We search 9 crystals of three elements for a minimum direct gap of 2.00 eV within 0.05 eV, running r2SCAN+rVV10 in VASP for one candidate after another. The table lists the volume per atom of each candidate, taken from earlier calculations.

| candidate | volume per atom (Å³) |
|---|---|
| Al2SbP (P-4m2) | 24.5 |
| ZnPb2H6 (P2_1/c) | 14.5 |
| Pb2TeSe (P2_1/m) | 31.6 |
| Sc2TeSe2 (R3m) | 25.9 |
| GeSnS2 (P4mm) | 23.3 |
| ZnCdSe2 (P-3m1) | 25.4 |
| MgSnO3 (P4mm) | 13.5 |
| HfTiS4 (P2/m) | 20.8 |
| AlAuO2 (R-3m) | 11.0 |

Earlier results for crystals of three elements show that those with a larger volume per atom mostly have a smaller minimum direct gap. This guides the choice of the next candidate.

The first candidate is Pb2TeSe, with a minimum direct gap of 0.82 eV.

Below the target, so the search turns to a smaller volume per atom. HfTiS4, at 20.8 Å³, yields 0.73 eV.

For HfTiS4, the result moved the wrong way. The volume per atom is evidently not the only factor. Since the value is too low, we choose MgSnO3, whose volume per atom is smaller at 13.5 Å³. The result is 2.01 eV.

This is the crystal the search was looking for.